The task is to find a crystal with a formation energy of -1.380 eV/atom, within 0.090 eV/atom. There are 10 crystals that contain silicon to choose from. We calculate them one by one with r2SCAN in VASP 6.6.1. The mean nearest-neighbour distance of every candidate is known from earlier calculations. Here they are.

```
candidate           mean nearest-neighbour distance (Å)
Pt4Si3Ge (Cmc2_1)                                 2.428
ZrTiMo2Si8 (Pm)                                   2.495
Ti2Si3C5 (R3m)                                    1.926
ZrNiSi2 (Pmn2_1)                                  2.446
Pt3IrSi4 (Pm)                                     2.409
HfIn4Si2GeO14 (Cm)                                1.793
SiPb6O8 (F-43m)                                   2.003
CoSi (P6_3/mmc)                                   2.223
TiSiO4 (P2)                                       1.685
Hf3Si3N8 (P31c)                                   1.816
```

For crystals that contain silicon, earlier results link mean nearest-neighbour distance and formation energy. Where the mean nearest-neighbour distance is larger, the formation energy is mostly higher too. This helps us pick candidates. The search begins with ZrTiMo2Si8, which gives -0.334 eV/atom. The result is too high. A crystal with a smaller mean nearest-neighbour distance should help. We choose CoSi, at 2.223 Å, and get 0.227 eV/atom. The rule of thumb did not work for CoSi. Its result lies further from the target. The mean nearest-neighbour distance is only part of the story. We go on. To bring the value down toward the target, we try HfIn4Si2GeO14, with a smaller mean nearest-neighbour distance of 1.793 Å. The result is -2.424 eV/atom. Linear estimate puts the mean nearest-neighbour distance at about 1.962 Å, so Ti2Si3C5 (1.926 Å) is next. It gives -0.289 eV/atom. A linear estimate through the two most recent results gives a mean nearest-neighbour distance of about 1.858 Å. Of the candidates still available, Hf3Si3N8 lies nearest at 1.816 Å, and its result is -1.441 eV/atom. This crystal meets the target of -1.380 eV/atom. The search ends after five runs.